## Search over strain along [001] under uniaxial stress for the target volume per atom of Pd3Bi2Se2 (C2/m)

The goal is the strain along [001] under uniaxial stress that brings the volume per atom of Pd3Bi2Se2 (C2/m) to 22.30 Å³, with a tolerance of 0.01 Å³. The runs use PET-MAD-S 1.6 in UPET. For this question, the workflow performs runs at -1.5, -0.75, 0, +0.75 and +1.5 % and at no intermediate setting.

At 0 %, the first calculation yields 22.38 Å³. The value so far is too high. Since stretching a crystal usually gives it more volume, the search moves to −1.5 %, which gives 22.30 Å³. That is within the tolerance, which ends the search after two runs.